For MoSi2 (I4/mmm), we search for the thickness of a film with (110) faces that gives a density of states near the Fermi level of 0.73 states/eV per atom within 0.02 states/eV per atom, calculating each setting with PBE in GPAW. Keep in mind that calculations are available only at 4.6, 6.8, 9.1 and 11.4 Å, so the answer has to be one of these settings.

The first run, at 11.4 Å, gives 0.39 states/eV per atom.

A value that is too low at an extreme setting leaves only one direction open. Accordingly, 6.8 Å was examined next, and it gave 0.55 states/eV per atom.

Not far enough yet. A run further along, at 4.6 Å, yields 0.72 states/eV per atom.

That is within the tolerance, which ends the search after three runs.